We want the biaxial strain in the (001) plane at which ZnSe (zinc blende) has a minimum direct gap of 1.04 eV. A deviation of up to 0.01 eV is acceptable. The calculations use PBEsol in VASP. Only the settings 0, +0.8, +1.6 and +2.4 % are open to us.

First run: at 0 %, the result is 1.23 eV.

The first run used an extreme setting. Its value is too high. Only settings on one side remain. The next run uses +1.6 %. It gives 1.10 eV.

Fitting a straight line to the last two runs gives about +2.34 %. So the next run is at +2.4 %. It gives 1.04 eV.

That result is close enough to the target of 1.04 eV. The search stops here.

Here is the full list of runs, in the order in which they were made.

```
strain (%)	minimum direct gap (eV)
0	1.23
1.6	1.10
2.4	1.04
```